Matching a required effective hole mass across crystals of two elements

The aim was to find, among 13 crystals of two elements, a crystal whose effective hole mass equals 0.68 mₑ to within 0.10 mₑ. Each candidate was calculated in turn using WC in Quantum ESPRESSO 7.5.

Earlier calculations provide the band gap of each candidate. These are collected in the following table.

| candidate | structure | band gap (eV) |
|---|---|---|
| SrTe | rock salt | 1.570 |
| MgSe | zinc blende | 2.488 |
| NaN3 | R-3m | 4.034 |
| B6P | R-3m | 2.392 |
| CdF2 | fluorite | 2.867 |
| AlP | zinc blende | 1.444 |
| KI | rock salt | 3.867 |
| VF2 | rutile | 0.580 |
| Ba2S3 | I4_1md | 1.432 |
| SiO2 | Ama2 | 5.754 |
| ZnSe | zinc blende | 1.181 |
| CdSe | zinc blende | 0.407 |
| CdTe | zinc blende | 0.612 |

Among crystals of two elements, earlier results show that a larger band gap generally goes with a larger effective hole mass. This trend guided the choice of candidates. For the first candidate, CdSe, the calculation gave 0.12 mₑ. To raise the value, a candidate with a larger band gap was selected. ZnSe, with 1.181 eV, gave 0.21 mₑ. Fitting a straight line to the last two results suggests a band gap of roughly 5.223 eV. SiO2, at 5.754 eV, is the closest of the candidates left and gave 4.29 mₑ. A linear estimate based on the two latest results puts the target near a band gap of 1.708 eV. The nearest remaining candidate is SrTe, with 1.570 eV, which yielded 0.33 mₑ. Joining the last two results by a straight line gives a band gap of approximately 1.940 eV for the target. The candidate nearest to this, B6P (2.392 eV), returned 0.72 mₑ. This crystal thus satisfies the target of 0.68 mₑ and concludes the search.